For Mg2ZnCdSe4 (P4/mmm), we look for the biaxial strain in the (110) plane that brings the mean nearest-neighbour distance to 2.70 Å, allowing a deviation of 0.01 Å, and we do so by running PBEsol calculations in the unnamed plane-wave code. We should keep in mind that runs are possible only at -2.25, -1.5, -0.75 and 0 %.

Starting at −2.25 %, we obtain 2.68 Å.

We know that stretching a crystal usually moves its atoms apart. With the current value too low, this points us toward −0.75 %, and the run there gives 2.72 Å.

The straight line through the two most recent runs crosses the target at about −1.50 %. Taking the closest available setting, −1.5 %, we find 2.70 Å.

Since this is within the tolerance of the target, the search ends at this point.

All of the runs described above appear in the table below, which keeps them in the order in which they were made.

```
strain (%)  mean nearest-neighbour distance (Å)
−2.25                                      2.68
−0.75                                      2.72
−1.5                                       2.70
```